# Finding the biaxial strain in the (001) plane that sets the volume per atom of TiSi2C3 (I-4m2)

For TiSi2C3 (I-4m2) we seek the biaxial strain in the (001) plane that brings its volume per atom to 11.22 Å³, allowing a tolerance of 0.01 Å³. The calculations are run with PBEsol in Quantum ESPRESSO 7.5. Only the settings -1, -0.5, 0, +0.5 and +1 % can be computed. Intermediate values are not available.

We begin at 0 % and obtain 11.18 Å³.

It is known that stretching a crystal usually gives it more volume. With the present result too low, that points us towards +1 %, and the calculation there gives 11.31 Å³.

From a linear estimate, about +0.31 % should hit the target. The closest available setting is +0.5 %, and its result is 11.24 Å³.

The target of 11.22 Å³ lies between the results for 0 % and +0.5 %, which are neighbouring settings, but neither result is within the tolerance. The closer of the two is +0.5 %, with 11.24 Å³. A straight line between the two results reaches the target at about +0.33 %.